Target: a work function of 2.63 eV, within 0.08 eV. Candidates: 9 films that contain titanium. Method: r2SCAN+SOC in the unnamed plane-wave code, one candidate per run.

Earlier calculations give the mean nearest-neighbour distance of each candidate:

```
candidate,crystal structure,film,mean nearest-neighbour distance (Å)
Ti3Sn(10-11),P6_3/mmc,3.4 Å,2.64
TiRu2Si(110),Heusler,18.9 Å,2.55
Ti2CoReSi2(10-10),–,"8 Å, Co at the surface",2.41
TiMo(010),Cmmm,11.7 Å,2.66
TiReSi(10-10),–,"8 Å, Re at the surface",2.48
TiMo8(110),I4/mmm,13.3 Å,2.68
Ti2ReMoSi2(10-10),–,"8 Å, Mo at the surface",2.48
Ti2ReWSi2(10-10),–,"8 Å, W at the surface",2.49
Hf2TiCN2(001),I4/mmm,13.7 Å,2.18
```

The search is guided by earlier results for films that contain titanium, in which a larger mean nearest-neighbour distance mostly came with a larger work function.

The first candidate is Ti2ReWSi2(10-10). Its work function comes out as 4.60 eV. Above target, so the next candidate is Hf2TiCN2(001), with a smaller mean nearest-neighbour distance of 2.18 Å. It gives 2.25 eV. Since the value is below the target, the search moves to a larger mean nearest-neighbour distance. TiReSi(10-10), at 2.48 Å, yields 4.57 eV. The result exceeds the target. Next comes Ti2CoReSi2(10-10), whose mean nearest-neighbour distance is smaller at 2.41 Å. Result: 4.23 eV. Total: four runs. Expected mean nearest-neighbour distance of the wanted crystal, from the data and the guiding rule: 2.18 Å to 2.41 Å. No untried candidate lies within these bounds, so the search closes here. The closest result was that of Hf2TiCN2(001), with 2.25 eV.